### Finding the biaxial strain in the (100) plane that gives Ti2Mo2CN (Imm2) a target in-plane stress

This page tracks a search for the biaxial strain in the (100) plane that brings the in-plane stress of Ti2Mo2CN (Imm2) to -4.7 GPa within 0.8 GPa, with each run done in VASP at the PBEsol level. Runs are only possible at the following settings: -1.6, -0.8, +0.8 and +1.6 %.

Starting from -1.6 %, the result is -8.8 GPa. Our current value is too low. Physics points the way here: more stretching needs more tensile stress. Following that, we moved to -0.8 % and obtained -4.2 GPa. This lies within the tolerance of the target, so the search ends here, after two runs.